At what biaxial strain in the (0001) plane does the volume per atom of Zr2NbN3 (P-3m1) reach 11.61 Å³, within 0.02 Å³? Calculations with PET-MAD-S 1.6 in UPET 0.3.1 were used to find out. Bear in mind that we can only look at -2, -1, 0, +1 and +2 %, since those are the settings for which runs can be done here.

The first run, at +1 %, gives 11.83 Å³. The value so far is too high. Since stretching a crystal usually gives it more volume, the next setting to try is 0 %, which gives 11.72 Å³. From the last two runs, a linear estimate places the target at about −1.0 %. At −1 %, the closest available setting, the result is 11.62 Å³. This is within the tolerance of the target, so the search stops here after three runs.

For reference, here are the runs from this entry in the order in which they were done.

```json
[
  {"strain (%)": 1, "volume per atom (Å³)": 11.83},
  {"strain (%)": 0, "volume per atom (Å³)": 11.72},
  {"strain (%)": -1, "volume per atom (Å³)": 11.62}
]
```